# Determination of the biaxial strain in the plane normal to [001] that yields a prescribed pressure in Ta (bcc)

Calculations with PBEsol in the unnamed code are used to find the biaxial strain in the plane normal to [001] for which Ta (bcc) attains a pressure of 5.9 GPa, to within 0.4 GPa. The settings considered here are restricted to -3, -2.5, -2, -1.5, -1, -0.5, +0.5, +1, +1.5, +2 and +3 %.

A first calculation at +1 % gives -1.6 GPa. It is known that stretching a crystal lowers the pressure in it. With the current value too low, the calculation was therefore repeated at +0.5 %, which yielded -0.8 GPa. A straight line through the last two runs reaches the target at about -3.69 %. The nearest available setting, -3 %, gives 5.6 GPa. This lies within the tolerance, and the search was concluded after three runs.

A complete list of the runs, arranged chronologically, is given in the following table.

```
strain (%)  pressure (GPa)
1                     -1.6
0.5                   -0.8
-3                     5.6
```